**The pressure at which HfN (rock salt) reaches the wanted lattice parameter a**

The question was at which pressure the lattice parameter a of HfN (rock salt) reaches 4.451 Å, to within 0.003 Å. I've tried to answer it with LDA calculations in GPAW. I should mention that I'm limited to 0, 3, 6 and 12 GPa, and runs at any other setting aren't possible.

To begin with I did a run at 0 GPa and got 4.468 Å.
So far the value had come out too high. As pressure usually shortens the lattice parameters, the sensible next step was 6 GPa, and that run gave 4.440 Å.
A linear estimate from the last two points puts the target at roughly 3.6 GPa, so the next run was at 3 GPa, the closest available setting, giving 4.453 Å.
That falls within the tolerance, so no further runs were needed.